Using PBEsol in Quantum ESPRESSO, we will search for the biaxial strain in the (001) plane at which the density of TiCrCN (Cm) comes to 5.62 g/cm³, allowing a deviation of 0.02 g/cm³. Before you choose, check which settings are available. The calculations exist only for -2.4, -1.2, 0, +1.2 and +2.4 %.

To begin, a run at 0 % yields 5.83 g/cm³. So far the value is too high. Since stretching a crystal usually lowers its density, the next setting should lie on the side this points to, so we try +2.4 %. It gives 5.63 g/cm³. This result is close enough to the target of 5.62 g/cm³, and the search stops here after two runs.